### Screening crystals that contain lanthanum for a given mean nearest-neighbour distance

One candidate at a time, PET-MAD-S 1.6 calculations in UPET give the mean nearest-neighbour distance of 12 crystals that contain lanthanum, until one reaches 2.78 Å within 0.05 Å.

Below, the mean atomic mass is listed for each candidate. These values are already known.

```
candidate,mean atomic mass (u)
Sr2LaIn (Heusler),107
LaCuPCl (R3m),67
LaNb2AgO7 (I-4m2),50
LaYPt4Pb4 (P4mm),184
LaYCF (R-3m),65
LaYPt4Ge4 (P4mm),130
LaScF6 (P-3m1),37
LaAl3 (P6_3/mmc),55
LaPt2Si2 (P4/nmm),117
LaSc2F9 (Cmmm),33
LaAl3Hg (I4mm),84
LaBi (rock salt),174
```

The choice of candidate follows a pattern seen earlier for crystals that contain lanthanum. Where the mean atomic mass is higher, the mean nearest-neighbour distance is mostly larger as well.

1. For LaYCF, calculated first, the result is 2.55 Å.
2. This is too low, so a crystal with a higher mean atomic mass is next: LaAl3Hg, with 84 u. It gives 2.75 Å.

This crystal is therefore the one sought, and the search ends after two runs.